At which biaxial strain in the (0001) plane does the density of Mo2Te2SeS (P3m1) reach 6.796 g/cm³, within 0.020 g/cm³? We answer this with calculations using rev-vdW-DF2 in VASP. For this question, the set of allowed settings is fixed: -2, -1, 0, +1 and +2 %.

At 0 %, the first run gives 7.019 g/cm³. At this point the result is too high. It is known that stretching a crystal usually lowers its density. Applying this, the next setting is +1 %, and the run gives 6.909 g/cm³. A straight line through the last two runs reaches the target at about +2.0 %. The nearest available setting is +2 %, and it gives 6.807 g/cm³. No further runs are needed, because this value is within the tolerance. In total, the search took three runs.

Here are all the runs from the steps above, in the order in which they were made.

| strain (%) | density (g/cm³) |
|---|---|
| 0 | 7.019 |
| 1 | 6.909 |
| 2 | 6.807 |